### Which of the bromine-doped crystals has the wanted substitution energy?

We have 12 bromine-doped crystals. We look for one with a substitution energy of 3.72 eV, within 0.20 eV. Each candidate is calculated separately with PBEsol, using Quantum ESPRESSO.

From earlier calculations, each candidate has a known change in volume per atom. The table gives them.

```
candidate	crystal structure	defect	change in volume (%)
PdSbSe	P2_13	Br-doped, cell of 24 atoms	1.17
SrLaAlO4	I4mm	Br-doped, cell of 35 atoms	4.13
RbK2Cl3	I4/mmm	Br-doped, cell of 30 atoms	1.19
Cd2SeS	R3m	Br-doped, +0.5% biaxial strain in the (0001) plane, cell of 28 atoms	1.74
Zn3Hg3Se2S4	P3m1	Br-doped, cell of 36 atoms	1.21
PdSe2	Pa-3	Br-doped, cell of 24 atoms	0.39
PdTe2	CdI2 type	Br-doped, +0.8% biaxial strain in the (0001) plane, cell of 27 atoms	0.26
TlCl	Cmcm	Br-doped, cell of 24 atoms	1.01
RuO2	P4_2/mnm	Br-doped, cell of 24 atoms	5.48
InMo6Se8	R-3	Br-doped, cell of 30 atoms	0.78
Cs2TiCl6	Fm-3m	Br-doped, cell of 36 atoms	0.68
CdO	rock salt	Br-doped, cell of 32 atoms	5.21
```

To choose, we look at earlier results for bromine-doped crystals. There, a higher substitution energy mostly goes with a larger change in volume per atom.

The search begins with Br-doped CdO, which gives 2.48 eV. This is too low. So we pick a crystal with a larger change in volume per atom: Br-doped RuO2, with 5.48 %. It gives 3.80 eV. So this is the crystal we wanted. The search took two runs.